# Solving for the strain along [001] under uniaxial stress at which Hf3MoN4 (Pmn2_1) reaches a target volume per atom

Task: find the strain along [001] under uniaxial stress that brings the volume per atom of Hf3MoN4 (Pmn2_1) to 11.46 Å³. The result may deviate by 0.01 Å³. We compute with PET-MAD-S 1.6 in UPET 0.3.1. The search is limited to the settings 0, +0.8, +1.6 and +2.4 %.

We start at 0 %. The result is 11.34 Å³. The value so far is too low. We know that stretching a crystal usually gives it more volume. The next setting is therefore +0.8 %. It gives 11.40 Å³. From the last two runs, a straight line gives about +1.60 %. We take +1.6 %, the nearest setting. It returns 11.46 Å³. This matches the target of 11.46 Å³ within the tolerance. The search ends after three runs.